Task: find the pressure that gave Si3GeO8 (P3) a band gap of 5.45 eV, to within 0.01 eV. The calculations were done with r2SCAN+D3(BJ) in VASP. Only 0, 1.5, 3 and 6 GPa were open to calculation, so the answer had to be chosen from among these values.

At 0 GPa, the first calculation gave 5.39 eV. With the first run at the end of the available range and its result too low, every remaining candidate lay on one side. We took 1.5 GPa next and obtained 5.45 eV. The value was within the tolerance of the target, which ended the search.